# Finding the pressure at which MgZnO2 (Cm) reaches a target lattice parameter c

For MgZnO2 (Cm), which pressure brings the lattice parameter c to 5.6288 Å, within 0.0040 Å? We calculate it with PET-OMat-S, using UPET. Any run has to use one of 0, 2, 4 and 6 GPa. Settings in between are not available.

Starting from 6 GPa, we obtain 5.6044 Å. The current value is too low, and pressure usually shortens the lattice parameters. So the next run uses 4 GPa. The result is 5.6288 Å. That lands within the tolerance around the target 5.6288 Å, and we stop.